## Minimum direct gap across crystals of three elements: search for a target value

Goal: among 10 crystals of three elements, find one with a minimum direct gap of 1.852 eV within 0.100 eV. Each candidate is calculated in turn with PBEsol using GPAW with local orbitals. Before the calculations, each structure was relaxed with HSE06. The table below lists the mean atomic mass of each candidate, which is already known.

| candidate | structure | mean atomic mass (u) |
|---|---|---|
| InSbF6 | R-3 | 44 |
| SiSn6O8 | F-43m | 58 |
| InPF6 | R-3 | 32 |
| Mg2AsP7 | P1 | 34 |
| Ge4Te3Se | Cm | 94 |
| CuBSe2 | I-42d | 58 |
| Sc2GeTe4 | I-4m2 | 96 |
| Ta2ZnO6 | P4_2/mnm | 58 |
| ZnGeP2 | I-42d | 50 |
| SiGe6O8 | F-43m | 39 |

Earlier results for crystals of three elements show that those with a higher mean atomic mass mostly have a smaller minimum direct gap. This guides the choice. A first calculation, for SiGe6O8, returns 2.603 eV. Too high. Turning to a higher mean atomic mass, the next candidate is InSbF6 (44 u), which gives 3.588 eV. This time the rule fails: InSbF6 moves away from the target, so more than mean atomic mass is at play. The search proceeds. With the value too high, SiSn6O8 is tried next for its higher mean atomic mass of 58 u. Result: 1.784 eV. With a result matching 1.852 eV, this crystal is the one looked for. It took three runs.